Our task is to find the share of P replaced by As for which the density of CaHgP (P-62m) comes to 7.31 g/cm³, allowing a deviation of 0.03 g/cm³. The calculations are done with PET-MAD-S 1.6 in UPET. Runs were not possible at arbitrary settings. We could use 0, 33.3, 66.7 and 100 % and no others.

At 66.7 %, the starting point, the calculation yields 7.10 g/cm³.

The value is below the target. With only one point we cannot yet say in which direction to move, so we try 33.3 % next and get 6.90 g/cm³.

The last step went the wrong way, so we try 100 %, on the other side. It gives 7.29 g/cm³.

The value is within the tolerance, which completes the search after three runs.